**TaNbO5 (C2/m): finding the pressure that gives the wanted minimum direct gap**

At which pressure does the minimum direct gap of TaNbO5 (C2/m) come to 2.33 eV, within 0.01 eV? We run r2SCAN calculations in GPAW to find out. At present the workflow accepts just the settings 0, 2, 4 and 6 GPa.

We begin with a run at 0 GPa, which gives 2.30 eV.

Because the first run starts at the end of the available range and falls short of the target, the search continues only on the remaining side. Setting 2 GPa follows and yields 2.33 eV.

This is within the tolerance, so the search ends.